**The band gap of BN (P-6m2) as a function of pressure**

Problem: determine the pressure that gives BN (P-6m2) a band gap of 5.552 eV ± 0.005 eV. Method: HSE06@PBE, as run in GPAW. All calculations used structures previously relaxed with rVV10. Calculations are available only at the following settings: 0, 2, 4 and 8 GPa.

The first run, at 0 GPa, gives 5.643 eV. An extreme setting was used first, and the value it produced is above the target. Because no setting lies further out, the search proceeds inward to 2 GPa, which gives 5.607 eV. A linear estimate gives about 5.1 GPa. The next run uses the nearest available setting, 4 GPa, and yields 5.606 eV.

The direction was right, but the value is still short of the target. A run further along, at 8 GPa, gives 5.550 eV. Since this value is within the tolerance, no further run is needed. In total, the search took four runs. Linear interpolation between the runs places the exact value 5.552 eV at roughly 7.86 GPa.

All runs described above are collected in the following table in the order of execution.

```
pressure (GPa)  band gap (eV)
0                       5.643
2                       5.607
4                       5.606
8                       5.550
```